## Finding the pressure at which HfV2SiC4 (P3m1) reaches a target lattice parameter c

We look for the pressure at which HfV2SiC4 (P3m1) has a lattice parameter c of 9.608 Å. A difference of 0.030 Å is allowed. The runs use PBEsol in GPAW 26.7.0. Only a fixed set of settings can be used. These are 0, 4, 8 and 16 GPa.

We begin with 0 GPa and obtain 9.836 Å.
So far the result is too high. Because pressure usually shortens the lattice parameters, the next setting is 4 GPa. It gives 9.746 Å.
Fit a straight line to the last two points. It predicts the target at about 10.1 GPa. So we try 8 GPa, which gives 9.668 Å.
The step helped, but too little. A run further on, at 16 GPa, gives 9.530 Å.
So none of the available settings works. The results for the neighbours 8 GPa and 16 GPa enclose 9.608 Å, yet both lie outside the tolerance. The nearer one is 8 GPa, with 9.668 Å. A straight line through both results reaches 9.608 Å near 11.5 GPa.